Search for a specified longitudinal speed of sound among crystals that contain indium

Which of 14 crystals that contain indium has a longitudinal speed of sound of 3.232 km/s, to within 0.100 km/s? To answer this, the longitudinal speed of sound is calculated for individual candidates in turn, using PET-OMAD-S in UPET.

The candidates and their mean nearest-neighbour distance, as obtained in earlier calculations, are listed in the table below.

```
candidate           mean nearest-neighbour distance (Å)
Al2InSb2As (P3m1)                                  2.62
GaInN2 (Pmc2_1)                                    2.00
AlGa2In2As3P2 (Cm)                                 2.44
YGaIn2N4 (I4/mmm)                                  2.16
Sc3InB (Pm-3m)                                     2.51
Al3InN4 (Pm)                                       1.92
InCuAu2 (P3m1)                                     2.71
InBiS3 (R3c)                                       2.60
CuInS2 (P-4m2)                                     2.33
GaInSe3 (P6_3/mmc)                                 2.59
GaInBiAs (R3m)                                     2.62
YScIn2N4 (Pm)                                      2.30
InCuTeS (R3m)                                      2.41
InBPN (P3m1)                                       1.81
```

Among crystals that contain indium, a larger mean nearest-neighbour distance has in earlier results mostly gone with a lower longitudinal speed of sound. The choice of candidates is guided accordingly. For YScIn2N4, the first candidate, the calculated longitudinal speed of sound is 6.607 km/s. With the result too high, a candidate with a larger mean nearest-neighbour distance is selected, namely InCuAu2 at 2.71 Å. It yields 3.251 km/s. This crystal meets the target of 3.232 km/s within the tolerance and is the one sought.